Among 13 crystals that contain tellurium, one with a longitudinal speed of sound of 2.77 km/s within 0.06 km/s is sought. PET-OMat-S calculations in UPET 0.3.1, one candidate at a time.

Mean atomic mass, already known, for each candidate:

```
candidate           mean atomic mass (u)
Hg2TeS (R-3m)                        140
Cd3TeSeS (P3m1)                       96
Na6SbPTe8 (Amm2)                      82
Mg2Cd3TeS4 (I-4m2)                    64
Mg4ZnTe3S2 (R3m)                      61
Cd12TeSe9S2 (Cm)                      94
MgHgTeSe (P4/mmm)                    108
Al2TeS2 (I4_1md)                      49
CrAgTe2 (P-3m1)                      104
Y2Pt2SiTe (R3m)                      121
CdPb2Te3 (P-3m1)                     152
Mg2Zn4Te3S3 (P3m1)                    66
Al4TeSeS2 (Pm)                        47
```

Earlier results for crystals that contain tellurium show that a higher mean atomic mass mostly goes with a lower longitudinal speed of sound. This guides the choice of candidates. Starting with Mg2Zn4Te3S3: longitudinal speed of sound 4.21 km/s. Above the target, so a higher mean atomic mass is tried next. CdPb2Te3, at 152 u, gives 2.70 km/s. Linear estimate for mean atomic mass: about 148 u. Next Hg2TeS, the nearest remaining at 140 u: 2.75 km/s. Close enough to 2.77 km/s, so this is the crystal sought.